We seek a crystal with a mean nearest-neighbour distance of 2.74 Å, within 0.03 Å, among 11 crystals of space group I-42m. Each candidate is calculated in turn with PET-OMat-S, using UPET 0.3.1. The candidates and their known mean atomic masses are listed below.

```
candidate   mean atomic mass (u)
AlFe6PN2                    42.1
MgZn3O4                     35.6
LaYSc2O6                    41.4
Mg2AlCuSe4                  56.9
Cu2HgSnS4                   71.8
Be3HgO4                     36.5
Na2FeSnS4                   43.6
CdCu2PbTe4                 119.6
FeCu2SnS4                   53.7
GaAgHg2Te4                 136.1
Zr2HfTiO8                   44.7
```

For crystals of space group I-42m, those with a higher mean atomic mass have mostly shown a larger mean nearest-neighbour distance in earlier results. The choice of the next candidate follows this pattern.

The calculation begins with Mg2AlCuSe4 and yields 2.47 Å.

The target lies above this value. The next crystal should have a higher mean atomic mass, and Cu2HgSnS4, at 71.8 u, is chosen. Its result is 2.38 Å.

With Cu2HgSnS4, the value moved away from the target instead of toward it. The mean atomic mass does not account for everything. The search is continued. Since the result is too low, a candidate with a higher mean atomic mass is chosen. CdCu2PbTe4 has a mean atomic mass of 119.6 u and gives 2.68 Å.

A straight line through the last two results puts the target at a mean atomic mass of about 129.2 u. Of the remaining candidates, GaAgHg2Te4 comes nearest, with 136.1 u. It gives 2.75 Å.

This crystal meets the target of 2.74 Å within the tolerance. Four runs were needed in total.